# Target phonon-limited resistivity at 300 K among crystals of the WC type

Sought is a crystal among 11 crystals of the WC type whose phonon-limited resistivity at 300 K is 18 μΩ cm (within 1 μΩ cm). Candidates are calculated one after the other with PBEsol, using the unnamed plane-wave code. From earlier calculations, the following values of Fermi velocity are available for the candidates:

```
candidate,mean Fermi velocity (×10⁵ m/s)
YTe,2.73
VSe,3.10
RhRu,4.66
AlRu,6.03
LiAg,9.80
LiPt,8.70
NbS,5.79
GaAg,11.72
AlNi,6.24
CuIr,3.00
WP,6.89
```

For crystals of the WC type, earlier results indicate that the phonon-limited resistivity at 300 K is mostly lower when the Fermi velocity is higher. This trend was applied when selecting candidates.

First, WP is tried, giving 10 μΩ cm.

Since the value is too low, a lower Fermi velocity is looked for. NbS (5.79 ×10⁵ m/s) is chosen and gives 16 μΩ cm.

The result is below the target. RhRu, whose Fermi velocity is lower (4.66 ×10⁵ m/s), is calculated next, and 9 μΩ cm is obtained.

With RhRu, the result moved away from the target instead of toward it. The Fermi velocity is evidently not all that counts, and further candidates are tried. Since the value is too low, a lower Fermi velocity is looked for. CuIr (3.00 ×10⁵ m/s) is chosen and gives 20 μΩ cm.

Fitting a straight line to the last two results gives a Fermi velocity of about 3.30 ×10⁵ m/s. So VSe is next, at 3.10 ×10⁵ m/s. Its result is 18 μΩ cm.

With this, the sought crystal is found, and no further candidates were calculated.